Searching crystals that contain sodium for a target band gap

The question is which of 9 crystals that contain sodium has a band gap of 0.98 eV, within 0.09 eV. I calculated candidates one at a time using AM05 in ABINIT. The crystal structures were relaxed with PBEsol before these calculations.

This table gives the mean atomic mass of each candidate, known before the search.

```
candidate     structure  mean atomic mass (u)
Na2ClF             R-3m                  25.1
NaTaN2             R-3m                  58.0
NaNO2              Imm2                  17.2
Na2S       antifluorite                  26.0
Na2BrF             R-3m                  36.2
Na4SeS           P4/mmm                  33.8
Na2IF              R-3m                  48.0
NaAuO2             Cmcm                  63.0
NaInO            P4/mmm                  51.3
```

Earlier results for crystals that contain sodium show that those with a higher mean atomic mass mostly have a smaller band gap. I used this to guide the choice.

The search starts at Na2IF, whose band gap is 1.92 eV. Too high. I moved to NaTaN2, whose mean atomic mass is higher at 58.0 u, and got 1.25 eV. From a linear estimate over the last two runs, the mean atomic mass should be about 62.0 u. The closest remaining candidate is NaAuO2 at 63.0 u, which gives 1.04 eV. This crystal fits the target within the tolerance, and I stopped the search after three runs.